Among 9 crystals that contain strontium, one with a maximum zone-centre phonon frequency without LO shift of 834 cm⁻¹, within 20 cm⁻¹, was sought. Candidates were calculated one after another with PBEsol, using VASP.

The mean nearest-neighbour distance of each candidate, known from earlier calculations, was as follows.

```
candidate          mean nearest-neighbour distance (Å)
SrMg (CsCl type)                                3.5782
Sr4TiSnO8 (C2/m)                                2.1084
Sr2InPO6 (Fm-3m)                                1.9677
Sr2HfSiO6 (Fm-3m)                               2.0162
SrZrO3 (Imma)                                   2.1700
SrMgF4 (P4/nmm)                                 2.2991
SrAlGe (P-6m2)                                  2.7834
SrHgO2 (R-3m)                                   2.1094
Sr2ZrSnO6 (I4/m)                                2.1693
```

Among crystals that contain strontium, a larger mean nearest-neighbour distance had mostly gone with a lower maximum zone-centre phonon frequency without LO shift in earlier results. The choice was guided by this. The calculation for SrHgO2, the starting candidate, gave 650 cm⁻¹. To raise the value, Sr2InPO6 was calculated next, its mean nearest-neighbour distance being 1.9677 Å and thus smaller. The result was 830 cm⁻¹. This was the crystal sought, and the search ended after two runs.